We look for the biaxial strain in the (0001) plane that gives GaInSbP (P3m1) a minimum direct gap of 0.234 eV, within 0.009 eV. Each run is an r2SCAN calculation in VASP. Structure relaxation was a separate step. It used another method, PBEsol. You can run the calculation at -2.4, -1.2, 0 and +1.2 %, but at no other setting.

We start at 0 %. The result is 0.323 eV.

The result is above the target. To find the direction, we run at +1.2 %. This gives 0.230 eV. The result is within the tolerance. The search is done.